A search for a set minimum direct gap across crystals of three elements

Among 8 crystals of three elements, we look for one whose minimum direct gap equals 2.82 eV within 0.10 eV. The unnamed code calculates the minimum direct gap at the PBE+SOC level for one candidate at a time.

Earlier calculations supply the mean nearest-neighbour distance for every candidate. The table collects these values.

| candidate | mean nearest-neighbour distance (Å) |
|---|---|
| TiNiSi (half-Heusler) | 2.42 |
| NaCuTe (P4/nmm) | 2.88 |
| Hf3TiO8 (I-42m) | 1.98 |
| TiPtSi (half-Heusler) | 2.55 |
| HfSi2O6 (C2) | 1.67 |
| NaCuCl2 (P3m1) | 2.43 |
| Al2GaSb3 (P3m1) | 2.69 |
| Zn2SeS (P3m1) | 2.39 |

Within crystals of three elements, a larger mean nearest-neighbour distance mostly means a smaller minimum direct gap, as earlier results show. This trend steers the selection.

Starting with NaCuTe, we obtain 0.43 eV. Too low. The next choice is Zn2SeS, with a smaller mean nearest-neighbour distance of 2.39 Å, and it returns 1.28 eV. The result falls short of the target. We move to a smaller mean nearest-neighbour distance and take Hf3TiO8 (1.98 Å), which yields 3.54 eV. After three runs, the search stops with no hit. The rule that guides it points to a mean nearest-neighbour distance from 1.98 Å to 2.39 Å, and the remaining candidates all lie outside that window. Hf3TiO8 comes closest, with 3.54 eV.